The objective is to find, among 15 crystals of space group I4_1/a, a crystal whose band gap is 1.63 eV within 0.20 eV. Each candidate is calculated separately with HSE06@PBE in GPAW 26.7.0. The geometries were taken from an earlier relaxation with PBEsol. Known values of the mean atomic mass for the candidates are as follows.

```
candidate  mean atomic mass (u)
ZrHfO4                     55.6
KBrO4                      30.5
CaAu2O4                    71.1
CaWO4                      48.0
Li4AsH                     17.3
ZrHfSe4                    97.6
KClO4                      23.1
ZrHfS4                     66.3
SrMoO4                     41.3
SnSiO4                     35.1
ZrSiO4                     30.6
BaMoS4                     60.3
MoPbO4                     61.2
AgReO4                     59.7
SrWS4                      66.6
```

The selection relies on a trend seen in earlier results for crystals of space group I4_1/a: those with a higher mean atomic mass mostly have a smaller band gap.

The search begins with KClO4. Its band gap is calculated as 7.63 eV. Since the result exceeds the target, the next candidate should have a higher mean atomic mass. This is CaAu2O4 (71.1 u), which gives 3.27 eV. A linear estimate from the last two results places the target near a mean atomic mass of 89.2 u. The closest remaining candidate is ZrHfSe4, at 97.6 u. Its result is 1.50 eV. The search is therefore complete, with this crystal as the result after three runs.